For ZrHfO4 (P-4m2), the maximum zone-centre phonon frequency without LO shift should reach 611.08 cm⁻¹, within 1.00 cm⁻¹. The task is to find the biaxial strain in the (001) plane at which this happens. Each run is a SevenNet-0 calculation in SevenNet. Runs are possible only at the following settings: 0, +0.5, +1 and +1.5 %.

The first run, at 0 %, gives 630.38 cm⁻¹. A value above the target at the end of the range leaves only one direction open. The run with +1 % comes next and gives 611.51 cm⁻¹. This value is close enough to 611.08 cm⁻¹. No further runs are needed.